### Which of the crystals that contain nitrogen has the wanted effective electron mass

Which of 11 crystals that contain nitrogen has an effective electron mass of 0.370 mₑ, within 0.010 mₑ? The effective electron mass is calculated with optB88-vdW in SIESTA, one candidate at a time. The minimum direct gap of every candidate has been calculated before. These values appear in the table.

| candidate | structure | minimum direct gap (eV) |
|---|---|---|
| NaH2N | P4_2/ncm | 2.448 |
| KH2N | P4_2/ncm | 2.585 |
| YAlN2 | P3m1 | 2.613 |
| Zn2InPN4 | I-4 | 1.868 |
| Y3AlN4 | Cm | 1.823 |
| ScGa2N3 | I-4m2 | 2.267 |
| ScGaN2 | R-3m | 2.607 |
| InBN2 | R3m | 0.824 |
| Sc2InN3 | P-3m1 | 2.175 |
| LiH2N | P4_2/ncm | 3.391 |
| YScIn2N4 | Cm | 0.995 |

The choice is guided by earlier results. For crystals that contain nitrogen, a larger minimum direct gap mostly means a larger effective electron mass.

The first candidate is KH2N. Its effective electron mass comes out at 0.403 mₑ. This is too high. The next candidate should have a smaller minimum direct gap. NaH2N, at 2.448 eV, gives 0.376 mₑ. This crystal is the one we were looking for. The search ends after two runs.